The aim is to find the share of Ag replaced by Au that brings the lattice parameter a of Ag (fcc) to 4.1672 Å, within 0.0005 Å. Each run is a PW91 calculation in SIESTA. For reference, the available settings are 0, 25, 50, 75 and 100 %, and no others.

Starting at 75 %, the calculation gives 4.1762 Å. This is too high. One run does not show which way to go, so a second run is made at 50 %. It gives 4.1692 Å. Since the change was in the right direction but too small, we continue to 0 %, which yields 4.1657 Å. A linear estimate from the last two runs puts the target near 21 %. The closest setting that can be used is 25 %, and it gives 4.1669 Å. The value is now close enough to 4.1672 Å, and the search ends after four runs.